Using PBE in VASP, we will search for the biaxial strain in the (0001) plane at which the Fermi velocity of Cu2BiSb (P-6m2) comes to 8.37 ×10⁵ m/s, allowing a deviation of 0.03 ×10⁵ m/s. Before you choose, check which settings are available. The calculations exist only for -3, -2, -1 and 0 %.

At 0 %, the first run comes out at 7.76 ×10⁵ m/s. With the first run at the end of the range and its value too low, the settings on one side are all that is left. The run with -1 % gives 7.92 ×10⁵ m/s. Using a straight line through the two latest results, the estimate is about -3.8 %. The closest setting we can use is -3 %, and it yields 8.36 ×10⁵ m/s. Here the result matches the target of 8.37 ×10⁵ m/s within the tolerance, and the search ends.